The goal is to find the strain along [1-100] under uniaxial stress that gives Ta2Nb3VN6 (P3m1) a density of 10.232 g/cm³, within 0.009 g/cm³. Calculations with PBEsol in VASP are used for this. The set of possible settings is 0, +1, +2 and +3 %, and no others can be run.

I started at 0 %. This gives 10.410 g/cm³. So far the result is too high. Since stretching a crystal usually lowers its density, the next setting should be +1 %. The run with +1 % gives 10.356 g/cm³. The last two runs define a straight line. This line reaches the target at roughly +3.3 %. The run at the nearest setting, +3 %, gives 10.230 g/cm³. This result is within the tolerance of the target. The search ends here.